The aim was to identify which of 11 crystals of space group P2 had a density of 3.0 g/cm³ within 0.2 g/cm³. Candidates were calculated one after the other with PBEsol in VASP.

Each candidate is listed below together with its known mean atomic mass.

| candidate | mean atomic mass (u) |
|---|---|
| HfTaVSi6 | 64 |
| TiSiGeO6 | 27 |
| Cu4SeSO2 | 50 |
| LaScTa2O8 | 56 |
| HfTaMoSi6 | 69 |
| LuScTaNbO8 | 52 |
| HfSiGeSnSe8 | 86 |
| TaNbGa2O8 | 45 |
| Hf2TiRuO8 | 53 |
| ZrHfTiMoO8 | 45 |
| HfTi2GeO8 | 40 |

The selection relied on a trend observed earlier for crystals of space group P2: where the mean atomic mass was higher, the density was mostly higher as well.

The calculation for TaNbGa2O8, the first candidate, yielded 7.1 g/cm³. As the result was too high, TiSiGeO6 followed, with a lower mean atomic mass of 27 u. It gave 2.7 g/cm³. To raise the result, we selected HfTi2GeO8, whose mean atomic mass of 40 u was higher, and obtained 5.6 g/cm³. The interval from 27 u to 40 u in mean atomic mass was indicated by the results and the search rule as the location of the wanted crystal. No untried candidate lay within it, so the search was closed. The closest computed value was that of TiSiGeO6, 2.7 g/cm³.